**Density of states near the Fermi level of WMoSi4 (P4/nmm) as a function of thickness of a film with (100) faces**

Task: find the thickness of a film with (100) faces at which WMoSi4 (P4/nmm) has a density of states near the Fermi level of 0.9 states/eV per atom, within 0.1 states/eV per atom. The runs use PBE in CP2K 2026.2. We can run the calculation at 4.8, 6.4, 8.1 and 9.7 Å only.

First run: 8.1 Å. Result: 0.6 states/eV per atom. Too low. One point cannot show the direction. We try 4.8 Å and get 0.9 states/eV per atom. The value lies within the tolerance, so we stop.